**Matching a target change in volume per atom within scandium-doped crystals that contain carbon**

The aim is to identify, among 11 scandium-doped crystals that contain carbon, a crystal with a change in volume per atom of 0.85 % within 0.06 %, calculating the change in volume per atom of one candidate after another with PET-OMat-S in UPET. Values of the distance to the site's neighbours from earlier calculations are available for all candidates and are shown below.

| candidate | crystal structure | defect | mean distance to neighbours (Å) |
|---|---|---|---|
| TiSi3C4 | P-4m2 | Sc-doped, cell of 32 atoms | 2.163 |
| HfNbAlC | P-3m1 | Sc-doped, cell of 32 atoms | 2.281 |
| TiNbAlC | P-3m1 | Sc-doped, cell of 32 atoms | 2.236 |
| ZrNb2CN2 | Immm | Sc-doped, cell of 30 atoms | 2.259 |
| TaNbC2 | R-3m | Sc-doped, cell of 32 atoms | 2.281 |
| HfTaNbC3 | P-3m1 | Sc-doped, cell of 36 atoms | 2.313 |
| NbC | rock salt | Sc-doped, cell of 32 atoms | 2.276 |
| Zr2Al4C5 | R-3m | Sc-doped, cell of 33 atoms | 2.388 |
| ZrHfC2 | P4/mmm | Sc-doped, cell of 32 atoms | 2.347 |
| Ti2Si3C5 | P3m1 | Sc-doped, cell of 30 atoms | 2.167 |
| Hf2TaWC3 | R3m | Sc-doped, cell of 28 atoms | 2.288 |

The choice is guided by earlier results for scandium-doped crystals that contain carbon, in which the change in volume per atom mostly falls as the distance to the site's neighbours rises.

1. First to be calculated is Sc-doped TiSi3C4, which comes out at 1.31 %.
2. As the result is too high, the search moves to a larger distance to the site's neighbours and takes Sc-doped TiNbAlC (2.236 Å), which comes out at 0.84 %.

With this the result falls inside the tolerance, which identifies the crystal that was looked for.